The aim was to find, among 11 arsenic-doped crystals, a crystal with a change in volume per atom of -1.081 % within 0.070 %. Calculations used optB88-vdW in CP2K, one candidate after another. Earlier calculations give the distance to the site's neighbours of every candidate. These values are listed below.

| candidate | crystal structure | defect | mean distance to neighbours (Å) |
|---|---|---|---|
| Sr2Ca2BiSbO | I4mm | As-doped, cell of 35 atoms | 3.305 |
| Pd | fcc | As-doped, cell of 27 atoms | 2.786 |
| PtSn2Se5S | P3m1 | As-doped, cell of 36 atoms | 2.575 |
| W2TeSe2S | P3m1 | As-doped, cell of 24 atoms | 2.560 |
| TaMoS4 | P-6m2 | As-doped, cell of 24 atoms | 2.574 |
| Hf2TeSe2S | P3m1 | As-doped, cell of 24 atoms | 2.674 |
| Sn2TeS3 | P3m1 | As-doped, cell of 24 atoms | 2.757 |
| NbSn2Se3S3 | P3m1 | As-doped, cell of 36 atoms | 2.611 |
| Te | P3_221 | As-doped, +1% biaxial strain in the (0001) plane, cell of 27 atoms | 2.818 |
| SnPbTeS | R3m | As-doped, cell of 28 atoms | 3.090 |
| WTeS | P-3m1 | As-doped, −2.25% biaxial strain in the (0001) plane, cell of 24 atoms | 2.581 |

Among arsenic-doped crystals, a larger distance to the site's neighbours mostly goes with a smaller change in volume per atom, according to earlier results. This trend guided the search.

We began with As-doped NbSn2Se3S3, which gives -0.158 %.

The value is too high. The next candidate, As-doped Te, has a larger distance to the site's neighbours of 2.818 Å and gives -0.694 %.

The result exceeds the target. As-doped SnPbTeS, with its larger distance to the site's neighbours of 3.090 Å, gives -1.313 %.

The search ends here with no result. The distance to the site's neighbours sought lies between 2.818 Å and 3.090 Å, as follows from the computed values and the search rule. None of the uncomputed candidates falls in this window. The closest result remains that of As-doped SnPbTeS, at -1.313 %, against a target of -1.081 %.